For Nb2Se3 (P2_1/m), we search for the strain along [100] under uniaxial stress that brings the volume per atom to 19.84 Å³, within 0.02 Å³. Each run uses PET-OMAD-S in UPET. The available runs use -2.4, -1.2, 0, +1.2 and +2.4 %, and nothing lies in between.

We start at 0 % and obtain 19.64 Å³.
So far the value is too low. We know that stretching a crystal usually gives it more volume. This points to +2.4 % as the next setting, and it yields 19.83 Å³.
The result falls within the tolerance, which completes the search.